**Which of the crystals that contain boron has the wanted minimum optical phonon frequency**

Among 11 crystals that contain boron, the question is which has a minimum optical phonon frequency of 61 cm⁻¹, within 7 cm⁻¹. To answer it, candidates are calculated in turn with PBEsol in GPAW 26.7.0.

For all candidates the mean atomic mass is known beforehand. The table below gives it.

| candidate | structure | mean atomic mass (u) |
|---|---|---|
| NbB | Cmcm | 51.86 |
| LuBSe3 | R-3c | 84.54 |
| GaBSbAs | P3m1 | 69.30 |
| Al2BAs3 | I-4m2 | 48.26 |
| InB2Sb2As | Imm2 | 75.81 |
| InBSbP | R3m | 69.59 |
| BP | wurtzite | 20.89 |
| TlBAsP | R3m | 80.27 |
| ZrHfSiB | P4/mmm | 77.15 |
| BaB6 | Pm-3m | 28.88 |
| InBP2 | P3m1 | 46.89 |

Earlier data on crystals that contain boron show a tendency that helps here. Those with a higher mean atomic mass mostly have a lower minimum optical phonon frequency, and the next candidate is chosen accordingly.

For TlBAsP, the first candidate, the calculated minimum optical phonon frequency is 46 cm⁻¹. The value is too low. A lower mean atomic mass should help, so InB2Sb2As (75.81 u) is next. Its result is 60 cm⁻¹. The search ends with InB2Sb2As, whose value of 60 cm⁻¹ meets the target of 61 cm⁻¹. It took two runs.